# On the biaxial strain in the (001) plane required for a given volume per atom in HfTi2IrSi4 (Pm)

The question addressed here is what biaxial strain in the (001) plane gives HfTi2IrSi4 (Pm) a volume per atom of 14.837 Å³, allowing a deviation of 0.020 Å³. It is answered by calculations with MACE-MPA-0 in MACE. Results can be obtained at -1.2, 0, +1.2 and +2.4 %, but not at intermediate or further settings.

At +2.4 %, the initial calculation yields 15.216 Å³. The result up to this point is too high. Given that stretching a crystal usually gives it more volume, the setting +1.2 % is taken next, and it gives 15.088 Å³.

A linear estimate from the last two results places the target near −1.2 %, so the next run is made at −1.2 %, yielding 14.845 Å³. This value meets the target within the tolerance, and the search is therefore complete.

The table below lists each run described above, in the sequence in which it was performed.

| strain (%) | volume per atom (Å³) |
|---|---|
| 2.4 | 15.216 |
| 1.2 | 15.088 |
| −1.2 | 14.845 |